**Matching a target maximum gap near the Fermi level within a set of point defects in crystals that contain copper**

We have 10 point defects in crystals that contain copper. We want one whose maximum gap near the Fermi level is 0.389 eV, give or take 0.030 eV. The maximum gap near the Fermi level comes from r2SCAN calculations in VASP 6.6.1, one crystal after another. Earlier calculations give the change in volume per atom of each candidate:

```
candidate   crystal structure                      defect  change in volume (%)
GaInCu2O4               P-3m1  Ge-doped, cell of 32 atoms                  1.17
Rb5CuSe3                P-62m  Te-doped, cell of 27 atoms                  2.04
AlInCu2O4                P2/m  Cl-doped, cell of 32 atoms                  3.25
Cu2ZnSnS4               I-42m  Ag-doped, cell of 32 atoms                  1.08
Cu3TeS3Cl                 R3m  Se-doped, cell of 32 atoms                  0.28
Cu2HgSiTe4              I-42m   B-doped, cell of 32 atoms                 -2.52
AlCuTeS            I2_12_12_1  Co-doped, cell of 32 atoms                 -0.78
CuCSN                     R3m  Mn-doped, cell of 32 atoms                  1.03
Zn2GaCuS4               I-42m                    12.5% Br                  5.40
CuBr              zinc blende   I-doped, cell of 32 atoms                  1.19
```

Earlier results for point defects in crystals that contain copper show that a larger change in volume per atom mostly goes with a larger maximum gap near the Fermi level. This guides the choice.

First candidate: I-doped CuBr. Result: 0.944 eV. Since the result is too high, we choose a crystal with a smaller change in volume per atom. This is B-doped Cu2HgSiTe4, at -2.52 %. Its result is 0.319 eV. Too low. We move to a larger change in volume per atom and pick Co-doped AlCuTeS, whose change in volume per atom is -0.78 %. This gives 0.397 eV. This is the crystal we wanted. It took three runs.